# Finding the biaxial strain in the (001) plane at which ZrHfO4 (Pmmn) reaches a wanted volume per atom

Using UPET with PET-OMAD-S+D3(BJ), we search for the biaxial strain in the (001) plane at which the volume per atom of ZrHfO4 (Pmmn) equals 10.943 Å³, allowing 0.030 Å³. Runs can be performed at -2, -1, 0, +1 and +2 %, but not at any intermediate setting.

At 0 %, the first result is 10.762 Å³.
Given that stretching a crystal usually gives it more volume, we step from a result that is too low to +2 %. There we find 11.114 Å³.
Drawing a straight line through the latest two points puts the target near +1.0 %. At +1 %, the closest setting, the result is 10.937 Å³.
That result meets the target of 10.943 Å³ within the tolerance, and we stop after three runs.

The table below lists all runs described above, in the order in which they were made.

```
strain (%),volume per atom (Å³)
0,10.762
2,11.114
1,10.937
```